We search 11 crystals of space group P3m1 for a minimum optical phonon frequency of 115.0 cm⁻¹, within 4.0 cm⁻¹. Each candidate is calculated in turn with PET-MAD-S 1.6 in UPET 0.3.1. For each candidate, the volume per atom is known from earlier work. The table collects these results.

\begin{tabular}{lr}
\hline
candidate & volume per atom (Å³) \\
\hline
Al2GaSb3 & 29.344 \\
In3Au7Sn2Bi3 & 24.514 \\
Ga3InN4 & 12.387 \\
SrHfS3 & 23.491 \\
Al3In3Sb4P2 & 28.963 \\
Ti2VCN2 & 9.420 \\
CuAg2Sn & 18.048 \\
Al6SbAs3N2 & 19.186 \\
ZrHfTiN3 & 11.139 \\
Ga5In3P8 & 22.268 \\
GaBSbN & 15.193 \\
\hline
\end{tabular}

Earlier results for crystals of space group P3m1 show that those with a larger volume per atom mostly have a lower minimum optical phonon frequency. This guides the choice of candidate.

The search begins with Ga3InN4, which gives a minimum optical phonon frequency of 78.6 cm⁻¹.

The value falls short of the target. A smaller volume per atom is called for. Ti2VCN2 has 9.420 Å³ and gives 157.2 cm⁻¹.

A linear estimate from the last two results points to a volume per atom near 11.013 Å³. The closest remaining candidate is ZrHfTiN3 (11.139 Å³). Its result is 115.8 cm⁻¹.

This meets the target of 115.0 cm⁻¹, so the search ends here.